Finding the pressure at which RbBr (rock salt) reaches a given mean nearest-neighbour distance

At which pressure does the mean nearest-neighbour distance of RbBr (rock salt) come to 3.428 Å, to within 0.006 Å? We answer this question with r2SCAN calculations in VASP. Runs may be carried out at 0, 0.5, 1 and 2 GPa, and at no other settings.

We begin at 0 GPa, which yields 3.463 Å. Because pressure usually brings the atoms closer together, a result that is too high tells us on which side of the current setting to look. The next run uses 0.5 GPa and yields 3.426 Å. This agrees with the target within the tolerance, and the search concludes.